Here we search 13 films that contain aluminium for an ionisation energy of 5.219 eV within 0.090 eV. We run TPSS calculations in VASP, one candidate after the other. The structures used here had already been relaxed with another method, PBE.

From earlier calculations we already know the band gap of every candidate. These values are collected in the following table.

| candidate | crystal structure | film | band gap (eV) |
|---|---|---|---|
| AlGa2Sb2As(010) | – | 9 Å, As at the surface | 0.777 |
| LiAlO2(11-20) | R-3m | 12.7 Å | 3.788 |
| TaAlO4(001) | C2/m | 18.6 Å | 3.845 |
| AlInCdO4(11-20) | R3m | 8.4 Å | 1.270 |
| AlGaIn2N4(11-20) | P3m1 | 8.4 Å | 0.842 |
| AlSb(11-20) | wurtzite | 8.8 Å | 1.356 |
| Al5GaAs4P2(010) | Cm | 18.0 Å | 1.045 |
| Al2O3(100) | C2/m | 17.4 Å | 4.337 |
| Al2GaSb3(010) | Imm2 | 19.8 Å | 0.673 |
| Al2AsP(11-20) | R3m | 11.9 Å | 1.191 |
| AlN(10-10) | wurtzite | 13.5 Å | 2.795 |
| ScAlN2(001) | – | 9 Å, Al at the surface | 0.558 |
| Al2Ga4Sb4AsP(010) | – | 9 Å, P at the surface | 0.774 |

For films that contain aluminium, earlier results give a useful rule: the band gap and the ionisation energy mostly rise together, so a larger band gap points to a higher ionisation energy. We let this guide the search.

The search starts at Al2AsP(11-20), and the ionisation energy we obtain is 5.555 eV. Since we are above the target, we move to a smaller band gap. The candidate is Al2GaSb3(010) (0.673 eV), and it gives 4.725 eV. The linear estimate gives a band gap of about 0.981 eV. The nearest candidate left is Al5GaAs4P2(010), whose band gap is 1.045 eV, and its result is 5.345 eV. Fitting a straight line through the last two points, we aim for a band gap of about 0.969 eV. That leads us to AlGaIn2N4(11-20) (0.842 eV), which gives 5.271 eV. This crystal is the one we were looking for, since its result lies within the tolerance of the target.